# Finding a wanted volume per atom among crystals of space group Fm-3m

Calculations with PBE in VASP are run on 12 crystals of space group Fm-3m, one after the other, until one has a volume per atom of 10.28 Å³ within 0.70 Å³.

Known values of the mean atomic mass for all candidates:

\begin{tabular}{lr}
\hline
candidate & mean atomic mass (u) \\
\hline
Hf6Fe16Si7 & 74.52 \\
CrMoTe6 & 114.19 \\
SrPb2TeO6 & 72.56 \\
Zr9In14Co7 & 94.70 \\
LiOsSn2O6 & 53.06 \\
ZnFe6HgC2 & 62.51 \\
LaSc3 & 68.44 \\
KLaZr2O6 & 45.64 \\
Nb3Ni20C6 & 52.57 \\
V6Mn6Be9Cu8 & 42.23 \\
BaSrRu2O6 & 52.31 \\
Ca2FeH6 & 15.78 \\
\hline
\end{tabular}

In earlier results for crystals of space group Fm-3m, mean atomic mass and volume per atom mostly rise together. We pick candidates with this in mind.

A first calculation on Zr9In14Co7 gives 19.89 Å³. The result exceeds the target. We move to LaSc3, with a lower mean atomic mass of 68.44 u, and get 27.58 Å³. Contrary to the rule of thumb, the result for LaSc3 moved away from the target. The mean atomic mass is not the only factor here. We go on. To bring the value down, a crystal with a lower mean atomic mass is chosen. This is Ca2FeH6 (15.78 u), which gives 9.62 Å³. This crystal matches the target. No further candidates are needed.